## Screening crystals of 5 elements by mean nearest-neighbour distance

Target: a mean nearest-neighbour distance of 1.90 Å, within 0.05 Å. Candidates: 16 crystals of 5 elements. Each is calculated in turn with HSE06, using the unnamed code.

For all candidates, the mean atomic mass is already available:

| candidate | structure | mean atomic mass (u) |
|---|---|---|
| CuAgHgSnSe4 | I-4 | 100.8 |
| CuAg2C3S3N3 | Cm | 37.8 |
| MnAlCdAgO4 | I-4 | 45.8 |
| LiTaNbAgO6 | R3 | 48.5 |
| Li2SeC2SN2 | P1 | 22.1 |
| Al6Ag2AsP3Te4 | Fmm2 | 66.0 |
| ZnAlGaSiAs4 | I-4 | 61.2 |
| Hf6Ta2Si2GeC | C2 | 131.1 |
| MgZnSi2Sb2As2 | C2 | 67.4 |
| CdCu2PbTeS3 | Cm | 83.8 |
| AlGaCu2Se2S2 | C2 | 55.7 |
| Al2GaInCu4O8 | C2/m | 38.8 |
| Cu4SeC4S3N4 | R3m | 33.3 |
| CdAg2SnTe3S | Cm | 107.7 |
| Al2B4Sb2As3P | Cm | 49.7 |
| Al5GaIn2Sb4As4 | P1 | 76.3 |

Guide: among crystals of 5 elements, earlier results link a higher mean atomic mass with a larger mean nearest-neighbour distance in most cases.

For LiTaNbAgO6, the first candidate, the mean nearest-neighbour distance is 1.97 Å. Since the value is too high, the next candidate has a lower mean atomic mass: MnAlCdAgO4, with 45.8 u. Result: 1.93 Å. The search is over: this is the crystal sought. Total: two runs.